Screening crystals of space group R-3m by band gap

Among 8 crystals of space group R-3m, which one reaches a band gap of 0.93 eV, to within 0.10 eV? Candidates are calculated one by one with optB88-vdW in VASP 6.6.1. Structural relaxation was done beforehand with r2SCAN+D3(BJ).

The following table gives the known mean atomic mass for every candidate.

| candidate | mean atomic mass (u) |
|---|---|
| TaSe2 | 113 |
| ZrO2 | 41 |
| ZrS2 | 52 |
| La2SeCl2F2 | 67 |
| SnS2 | 61 |
| In2Te3 | 122 |
| ZrSe2 | 83 |
| ZrTe2 | 115 |

Earlier results for crystals of space group R-3m show that those with a higher mean atomic mass mostly have a smaller band gap. This guides the choice of the next candidate.

ZrO2 is calculated first and gives 3.97 eV. The result is above the target. I turn to a crystal with a higher mean atomic mass, TaSe2 (113 u), which gives 0.00 eV. The value falls short, so I move to ZrSe2, where the mean atomic mass is lower (83 u). It gives 0.40 eV. The last two results, on a straight line, call for a mean atomic mass near 43 u. ZrS2 comes closest with 52 u and gives 0.95 eV. So this is the crystal that fits the target of 0.93 eV. The search ends after four runs.